Target: a minimum direct gap of 3.638 eV (within 0.100 eV) among 12 crystals that contain indium. Candidates are calculated one at a time with HSE06 using VASP 6.6.1. The crystal structures were relaxed beforehand with r2SCAN. The mean atomic mass is already known for each candidate:

```
candidate   structure  mean atomic mass (u)
In3As2P          Imm2                    88
Ga5In3N8         P3m1                    50
In8AsP7            Cm                    76
Mg2GaIn3O8       R-3m                    42
VInO4            Cmcm                    38
GaInSbP          Pmm2                    84
In3Sb2As         Imm2                   110
LiInO2           R-3m                    38
YScInN3          Imm2                    48
InTlTe2        I4/mcm                   144
AlIn7As8        P-42m                    89
AlIn3Sb4           Cm                   107
```

The candidates are crystals that contain indium. Earlier results for crystals that contain indium indicate that a higher mean atomic mass mostly comes with a smaller minimum direct gap, and this guides which candidate is tried.

1. Starting with VInO4, the calculated minimum direct gap is 4.663 eV.
2. The next candidate, Ga5In3N8, has a higher mean atomic mass of 50 u and gives 1.269 eV.
3. Drawing a straight line through the last two results gives a mean atomic mass near 42 u. Mg2GaIn3O8, with 42 u, is the closest left and gives 3.617 eV.

This matches the target of 3.638 eV within the tolerance, so the crystal is the one looked for.